**A target mean nearest-neighbour distance among crystals that contain sulfur**

Among 15 crystals that contain sulfur, we look for one with a mean nearest-neighbour distance of 2.3342 Å, within 0.0200 Å. The mean nearest-neighbour distance is calculated for one candidate at a time with MACE-MPA-0 in MACE.

The mean atomic mass needs no new calculation, since it is known for every candidate. Here it is.

\begin{tabular}{lrr}
\hline
candidate & structure & mean atomic mass (u) \\
\hline
MoSnS4 & Cmmm & 57.15 \\
Zn2TeS & R3m & 72.60 \\
Li2YScS4 & C2/m & 34.50 \\
NaGaCuS3 & Imm2 & 42.07 \\
Zn3CdS4 & R3m & 54.60 \\
Be2Cd4Se3S3 & P3m1 & 66.73 \\
MnZnCd2S4 & Cm & 59.17 \\
Zn5Te4S & R3m & 86.94 \\
Y2PTe2S & P-3m1 & 82.67 \\
SnTeS & F-43m & 92.79 \\
Lu2Y2S5O & C2 & 70.41 \\
Ge3SeS2 & P-3m1 & 60.16 \\
Li2S & Pn-3m & 15.31 \\
CdPbS2 & R-3m & 95.93 \\
CsS2O6 & R-3m & 32.56 \\
\hline
\end{tabular}

Previous results for crystals that contain sulfur point to a pattern. Those with a higher mean atomic mass tend to have a larger mean nearest-neighbour distance, and this pattern steers the search.

The first candidate is Zn5Te4S, whose mean nearest-neighbour distance comes out at 2.5857 Å. The last result lies above the target, which calls for a lower mean atomic mass. The candidate Ge3SeS2, at 60.16 u, yields 2.7467 Å. The result for Ge3SeS2 moved away from the target, against the rule of thumb, so the mean atomic mass is not all that counts. The search goes on. To bring the value down toward the target, we take CsS2O6, with a lower mean atomic mass of 32.56 u. Its result is 1.8514 Å. Joining the last two results with a straight line points to a mean atomic mass near 47.44 u. The closest remaining candidate is NaGaCuS3, at 42.07 u, which yields 2.3455 Å. That result lies within the tolerance, which makes this crystal the one being sought. The search ends after four runs.